# Tuning the volume per atom of LiAuSb (half-Heusler) through the strain along [110] under uniaxial stress

To find the strain along [110] under uniaxial stress at which LiAuSb (half-Heusler) attains a volume per atom of 20.62 Å³, within 0.01 Å³, we performed a series of LDA calculations with VASP. Since runs are possible only at -1.5, 0, +1.5 and +3 %, the answer is restricted to these values.

Starting at 0 %, we obtain 20.58 Å³.

It is known that stretching a crystal usually gives it more volume. As the current result was too low, this pointed to +3 % as the next setting, and the run there gave 20.68 Å³.

Drawing a straight line through the last two points suggests that the target is reached at roughly +1.2 %. At the nearest available setting, +1.5 %, the calculation yields 20.62 Å³.

This is close enough to the target of 20.62 Å³ to fall within the tolerance, which ended the search.